Si (P6_3/mmc): finding the thickness of a hydrogen-capped film with (11-20) faces for a given band gap

Search for the thickness of a hydrogen-capped film with (11-20) faces that brings the band gap of Si (P6_3/mmc) to 2.4 eV, within 0.1 eV. The values are calculated with HSE06 in VASP 6.6.1. Before these calculations, the structures were relaxed with LDA. Only the following settings are available: 5.7, 7.6, 9.5 and 11.4 Å.

Start at 11.4 Å. Result: 1.8 eV. The first run used a setting at one end of the range. Its result was too low. Only settings on one side remain. The next run uses 7.6 Å and gives 2.4 eV. This lies within the tolerance. The search ends.